Searching among crystals of space group F-43m for a given maximum zone-centre phonon frequency without LO shift

The task is to find, among 12 crystals of space group F-43m, a crystal with a maximum zone-centre phonon frequency without LO shift of 768 cm⁻¹, to within 30 cm⁻¹. Each candidate is calculated separately with SevenNet-0 in SevenNet 0.13.0.

The mean atomic mass is already known for every candidate. It is listed below.

| candidate | mean atomic mass (u) |
|---|---|
| AlCuAgPt | 98.4 |
| NaLaHfPbO6 | 64.4 |
| TiCu2Ir | 91.8 |
| InCu4Au | 94.3 |
| NaSrLaTeO6 | 47.3 |
| ScNbFe4 | 60.2 |
| AgAu2Bi | 177.7 |
| ZnIn4HgO8 | 60.9 |
| BeFeCoSi | 38.0 |
| ScHfCo4 | 76.5 |
| Ge5SnN8 | 42.4 |
| CaLaTiAlO6 | 35.0 |

In earlier results for crystals of space group F-43m, crystals with a higher mean atomic mass mostly show a lower maximum zone-centre phonon frequency without LO shift. The choice of candidate follows this trend.

The first candidate is Ge5SnN8, which gives 822 cm⁻¹. That is too high, so next we pick a crystal with a higher mean atomic mass: NaSrLaTeO6, at 47.3 u. It gives 776 cm⁻¹. That value is near enough to the target, and we stop here with this crystal.